A wanted volume per atom among crystals that contain barium: work so far

Among 11 crystals that contain barium, I am looking for one with a volume per atom of 15.88 Å³, within 0.40 Å³. I calculate the volume per atom one candidate at a time with SCAN+rVV10 in VASP.

The mean atomic mass of each candidate is already known and is listed below.

| candidate | structure | mean atomic mass (u) |
|---|---|---|
| Ba2LuSbO6 | Fm-3m | 66.7 |
| BaBiO3 | R-3 | 78.9 |
| Ba4SrO5 | I4/m | 71.7 |
| BaO | P6_3/mmc | 76.7 |
| Ba4CaO5 | I4/m | 66.9 |
| Ba4MgO5 | I4/m | 65.4 |
| Ba4PbO5 | I4/m | 83.7 |
| BaPt | NiAs type | 166.2 |
| BaCaSn2O6 | P4/mmm | 51.1 |
| Ba4CdO5 | I4/m | 74.2 |
| Ba2LaSbO6 | Fm-3m | 63.1 |

Earlier results for crystals that contain barium show that those with a higher mean atomic mass mostly have a larger volume per atom, and I used this to guide my choice. First I calculated Ba4PbO5, and the volume per atom is 20.22 Å³. Above target, so the next candidate is BaCaSn2O6, with a lower mean atomic mass of 51.1 u. It gives 13.45 Å³. A straight line through the last two results puts the target at a mean atomic mass of about 62.8 u. Of the remaining candidates, Ba2LaSbO6 comes nearest (63.1 u), and it gives 16.07 Å³. This crystal meets the target of 15.88 Å³, and I stopped the search here.